# The density of Zr3TiO8 (I-42m) and the biaxial strain in the (001) plane needed to reach a given value

We now ask at which biaxial strain in the (001) plane the density of Zr3TiO8 (I-42m) reaches 5.380 g/cm³, to within 0.010 g/cm³, and we answer this with calculations using rigid-ion Morse in LAMMPS. In answering this, we are restricted to the settings at which a run can be made, namely -1, 0, +1 and +2 %.

The first run, at 0 %, gives 5.554 g/cm³. We know that stretching a crystal usually lowers its density. With the current value too high, this points us toward +1 %, and the run there gives 5.464 g/cm³. A straight line through the last two runs reaches the target at about +1.9 %. The nearest available setting is +2 %, which gives 5.376 g/cm³. That falls within the tolerance, so no further runs are needed, and the search is complete after three runs.